Minimum direct gap of Na4SeS (P4/mmm) as a function of thickness of a film with (101) faces

This search varies the thickness of a film with (101) faces for Na4SeS (P4/mmm). The target is a minimum direct gap of 2.430 eV, give or take 0.008 eV. The calculations use AM05 in SIESTA. The settings available for runs are 3.8, 7.7, 11.5 and 15.3 Å, and no others.

The search begins with a run at 15.3 Å, which gives 2.396 eV. The first run sat at the edge of the available settings. Its value came out too low. All remaining candidates lie on one side, and 11.5 Å is next. It yields 2.424 eV. This result meets the target. The search stops after two runs.